We determine the share of Se replaced by Te at which the band gap of WSe2 (P6_3/mmc) reaches 1.26 eV within 0.01 eV, using HSE06 calculations in the unnamed code. Structural relaxation was performed with r2SCAN+rVV10 before the property calculations. Calculations are available only at the following settings: 0, 12.5, 62.5, 75 and 100 %.

An initial run at 12.5 % gives 1.44 eV. Too high. To determine the trend, a second run is made at 0 %, yielding 1.49 eV. From a straight line through the last two runs, the target lies at about 57 %. The run at 62.5 %, the closest available setting, gives 1.32 eV. Taking the last two results as linear gives about 85 % for the target. The nearest available setting is 75 %, with 1.26 eV. With this result inside the tolerance, the search concludes after four runs.